# Selecting one of the crystals that contain lanthanum by its formation energy

Which of 12 crystals that contain lanthanum has a formation energy of −1.4366 eV/atom, within 0.1000 eV/atom? Candidates are calculated one at a time with MACE-MPA-0 in MACE 0.3.16.

For each candidate, the volume per atom has been calculated before. These values are summarised in the table that follows.

```
candidate           volume per atom (Å³)
LaY2TaO7 (Cmcm)                    14.05
NaLaBiI (P4/mmm)                   35.97
LaTiAl2O6 (P4/nbm)                 10.38
BaLa3As3S (P-6m2)                  34.48
LaLu2TiO6 (P3m1)                   12.96
La2CuSi (P4/mmm)                   24.94
LaScTe (P4/nmm)                    27.76
La2TaPO8 (Cm)                      12.60
CaLa2SnO6 (P2_1/c)                 14.62
La2CdS4 (spinel)                   29.26
LaTaPb2O6 (R-3)                    15.98
LaLuSe3 (Pnma)                     27.56
```

Among crystals that contain lanthanum, a larger volume per atom mostly goes with a higher formation energy. This is known from earlier results. We use it to choose the next candidate. Candidate 1 is La2CdS4. Its formation energy is −1.6627 eV/atom. The result is below the target. A larger volume per atom is chosen next: BaLa3As3S, with 34.48 Å³, which gives −1.4510 eV/atom. This crystal is the one that was sought. Its value matches the target of −1.4366 eV/atom within the tolerance.